# Crystals that contain tin screened for formation energy

The question is which of 15 crystals that contain tin has a formation energy of -2.18 eV/atom, within 0.10 eV/atom. I calculated the formation energy for one candidate at a time, with MACE-MPA-0 in MACE 0.3.16. The mean nearest-neighbour distance of every candidate is already known from earlier calculations. I have listed them below.

| candidate | mean nearest-neighbour distance (Å) |
|---|---|
| Ba2TaSnO6 (R-3m) | 2.2231 |
| Ag2AuSn (P-6m2) | 2.9323 |
| BaZr2SnO6 (I-42m) | 2.2426 |
| Ga2CdSnO6 (P-6m2) | 2.0424 |
| HfTi2SnO8 (P2) | 1.9661 |
| SnPb2SeS2 (I4mm) | 2.9358 |
| Al4Sn (I4/mmm) | 2.8728 |
| Sn2SeS (R-3m) | 2.9600 |
| SrTiSnPbO6 (P4/mmm) | 2.1610 |
| HfSi2Ge3Sn2O16 (Pmm2) | 1.8696 |
| SiGe2SnS5 (Cm) | 2.3692 |
| Mg4SiSn3N8 (P3m1) | 1.9560 |
| ZnAu2SnS4 (I-42m) | 2.4268 |
| SrLa2SnO6 (R32) | 2.1705 |
| HfRuSn2O6 (C2/m) | 2.1239 |

Earlier results tell us something about crystals that contain tin. When the mean nearest-neighbour distance is larger, the formation energy is mostly higher too. I relied on that.

Ga2CdSnO6 came first. Its formation energy is -1.36 eV/atom. The value is too high. Next came HfSi2Ge3Sn2O16, with a smaller mean nearest-neighbour distance of 1.8696 Å. That gives -2.19 eV/atom. That matches the target of -2.18 eV/atom. The search ends with this crystal, after two runs.